The question is this. At what biaxial strain in the (001) plane does the volume per atom of FeCo2SnC (P4/mmm) reach 11.491 Å³, within 0.020 Å³? We answer it with PET-OMat-S calculations in UPET 0.3.1. Calculations can be run at -0.75, 0, +0.75 and +1.5 %, and at no other setting.

A first calculation at 0 % gives 11.282 Å³.

The current value is too low. It is known that stretching a crystal usually gives it more volume. This points towards +1.5 %, which gives 11.494 Å³. The target is met, so the search finishes.